**Finding the thickness of a film with (0001) faces that gives SiO2 (P3_221) a set band gap**

We want the thickness of a film with (0001) faces at which the band gap of SiO2 (P3_221) reaches 4.51 eV, within 0.01 eV. r2SCAN calculations in the unnamed plane-wave code answer this. We can run the calculation only at 5.4, 9.1, 12.7 and 16.3 Å.

Run one uses 16.3 Å and yields 4.55 eV. The first run used a setting at one end of the range and gave a value that is too high. Only settings on one side remain. The next run therefore uses 12.7 Å, which gives 4.51 eV. This meets the target of 4.51 eV. The search ends.